At which biaxial strain in the (001) plane does the density of BaSrCuO3 (Imm2) reach 5.717 g/cm³, within 0.020 g/cm³? Calculations with SevenNet-0+D3(BJ) in SevenNet are used to answer this question. Calculations are available only at the following settings: -2, -1, 0, +1 and +2 %.

An initial run is made at 0 %, and it gives 5.867 g/cm³.

It is well established that stretching a crystal usually lowers its density. As the current result was too high, the setting +2 % was the sensible next choice, and it returned 5.711 g/cm³.

The search is complete after two runs: at +2 % the value is 5.711 g/cm³, within the tolerance.